Question: which of 11 crystals of four elements reaches a band gap of 2.66 eV, within 0.07 eV? I compute candidates one by one using r2SCAN in the unnamed plane-wave code.

I start from the formation energies of the candidates, which earlier calculations provide:

```
candidate	formation energy (eV/atom)
VWCS (R3m)	-0.4090
CuGeAsSe (R3m)	-0.1953
AlGa4As2P3 (R3m)	-0.5315
Pd2Ru3Si3Ge2 (Cmmm)	-0.2739
ZrMo2CN2 (P3m1)	-0.5929
Mn2CdHgS4 (P3m1)	-0.7944
ZrAlCuAg (P4mm)	-0.1921
AlGa2InAs4 (P3m1)	-0.4520
CdAg2SiTe4 (I-42m)	-0.2215
NaLi2Rh3O6 (C2/m)	-1.3862
Y2Au2SO3 (Pm)	-2.1296
```

Earlier results for crystals of four elements show that those with a higher formation energy mostly have a smaller band gap. I use this to guide the choice.

1. My first run is for ZrAlCuAg. The band gap is 0.00 eV.
2. Since the value falls short, I move to a lower formation energy and choose Y2Au2SO3 (-2.1296 eV/atom). The result is 2.67 eV.

It matches the target of 2.66 eV, and I stop after two runs.